For ScAg (CsCl type), the lattice parameter a depends on the share of Sc replaced by Mg. The search seeks a lattice parameter a of 3.3696 Å, within 0.0050 Å. The calculations use GPAW 26.7.0 with PBE. Calculations are available only at 0, 25, 50, 75 and 100 %.

The first run, at 25 %, gives 3.4148 Å. The result is too high. A second run at 75 % shows the direction. It gives 3.3693 Å. This is within the tolerance, and the search ended.